Suppose we want the density of Ge2Sb2Te5 (P-3m1) to be 6.09 g/cm³, within 0.01 g/cm³. At which biaxial strain in the (0001) plane does this happen? We find out through calculations with rVV10, run in the unnamed code. Only -2.4, -1.6, -0.8 and 0 % are available as settings for the runs, and any answer must be chosen from among them.

Our first calculation, at -2.4 %, yields 6.14 g/cm³. Since the result so far is too high and since stretching a crystal usually lowers its density, the sensible next step is -0.8 %. Running it gives 6.04 g/cm³. From a linear estimate based on the latest two runs, the target should be reached at about -1.60 %. We choose -1.6 % as the nearest setting and obtain 6.09 g/cm³. The result lies within the tolerance, which means the search is finished. Reaching 6.09 g/cm³ took three runs.